I looked for a crystal with a change in volume per atom of 5.035 %, within 0.200 %, among 9 chlorine-doped crystals, working through them one at a time with PBE in the unnamed code.

The following table gives the distance to the site's neighbours of all the candidates, as found in earlier calculations.

\begin{tabular}{lrrr}
\hline
candidate & crystal structure & defect & mean distance to neighbours (Å) \\
\hline
WMoN2 & P6\_3/mmc & Cl-doped, cell of 32 atoms & 2.364 \\
Na6MgO4 & P6\_3mc & Cl-doped, cell of 44 atoms & 2.600 \\
In2CO & P3m1 & Cl-doped, cell of 36 atoms & 2.723 \\
ZnAlInSe4 & I-4 & Cl-doped, cell of 35 atoms & 2.673 \\
MnCd2S3 & P3m1 & Cl-doped, cell of 24 atoms & 2.735 \\
Mg2ZnO3 & P-3m1 & Cl-doped, cell of 24 atoms & 2.414 \\
CdTe & wurtzite & Cl-doped, cell of 36 atoms & 2.910 \\
MgZnSeS & P3m1 & Cl-doped, cell of 48 atoms & 2.658 \\
Zn2TeSe & P-4m2 & Cl-doped, cell of 32 atoms & 2.691 \\
\hline
\end{tabular}

Since earlier results for chlorine-doped crystals show that a larger distance to the site's neighbours mostly comes with a smaller change in volume per atom, I let this guide the choice. The first candidate was Cl-doped Zn2TeSe, with a change in volume per atom of 0.417 %. That is too low, so next I took a crystal with a smaller distance to the site's neighbours: Cl-doped Mg2ZnO3, whose distance to the site's neighbours is 2.414 Å. It gave 8.320 %. Being too high, the result pointed to a crystal with a larger distance to the site's neighbours. That was Cl-doped Na6MgO4, at 2.600 Å, with a result of 5.757 %. On a straight line through the previous two points the target falls at a distance to the site's neighbours of about 2.652 Å. Taking the nearest candidate left, Cl-doped MgZnSeS (2.658 Å), gave 1.619 %. We have now finished four runs without finding a suitable crystal. Taken together, the search rule and the results suggest a distance to the site's neighbours somewhere between 2.600 Å and 2.658 Å, with 5.035 % as the value we were after, but there is no candidate left to try in that range. For reference, the closest value came from Cl-doped Na6MgO4, which gave 5.757 %.